Which of 10 crystals of space group R-3 that contain fluorine has a maximum zone-centre phonon frequency without LO shift of 509.5 cm⁻¹, within 3.0 cm⁻¹? Each candidate is calculated in turn. The calculations use PBE in VASP.

Earlier calculations supply the volume per atom. The table gives it for every candidate.

\begin{tabular}{lr}
\hline
candidate & volume per atom (Å³) \\
\hline
CaPtF6 & 16.0 \\
LiAsF6 & 12.8 \\
LiPF6 & 11.8 \\
CsBiF6 & 20.8 \\
CdPtF6 & 14.9 \\
CdSnF6 & 16.7 \\
CsSbF6 & 20.1 \\
ZnPtF6 & 13.3 \\
CaSnF6 & 18.5 \\
AlGaF6 & 12.0 \\
\hline
\end{tabular}

Earlier results cover crystals of space group R-3 that contain fluorine. In them, a lower maximum zone-centre phonon frequency without LO shift usually accompanies a larger volume per atom. That trend guides which candidate comes next.

1. The opening candidate is LiPF6, with a result of 773.5 cm⁻¹.
2. The result is above the target. So a crystal with a larger volume per atom comes next: CsBiF6, at 20.8 Å³. It yields 510.9 cm⁻¹.

This crystal is the one sought. The search ends.